Calculations with PET-MAD-S 1.6 in UPET 0.3.1 are used to locate the pressure at which the density of ZrTiO4 (P-4m2) equals 5.333 g/cm³ to within 0.020 g/cm³. Runs are available only at 0, 3, 6 and 12 GPa.

At 0 GPa, the starting point, the result is 5.295 g/cm³.

The last result is too low. Given that pressure raises the density, the search continues with 6 GPa. The result there is 5.470 g/cm³.

The target lies between the results at 0 GPa and 6 GPa, so the next run is at 3 GPa, which gives 5.386 g/cm³.

The available settings do not reach 5.333 g/cm³ within the tolerance. It lies between the results for 0 GPa and 3 GPa, which are neighbours. 0 GPa is nearest, with 5.295 g/cm³. By linear interpolation, the target corresponds to about 1.3 GPa.